# Reaching a target band gap for Ge2CO2 (I-4m2) by adjusting the number of layers

The target is a band gap of 1.733 eV for Ge2CO2 (I-4m2). A deviation of up to 0.010 eV is acceptable. We change the number of layers and calculate with PBE+D3(BJ) in GPAW. All structures had been relaxed in advance. That relaxation used r2SCAN+D3(BJ), a different method. Only the following settings can be chosen for a run: 1, 2, 3 and 5 layers.

Our starting point is 5 layers. There the calculation gives 1.522 eV. A result that is too low at the outermost setting leaves only one direction open. The subsequent run therefore used 2 layers, for which the value was 1.615 eV. We moved in the right direction, but not far enough. The next run is further on, at 1 layer. It gives 1.732 eV. This result is within the tolerance. No more runs are needed.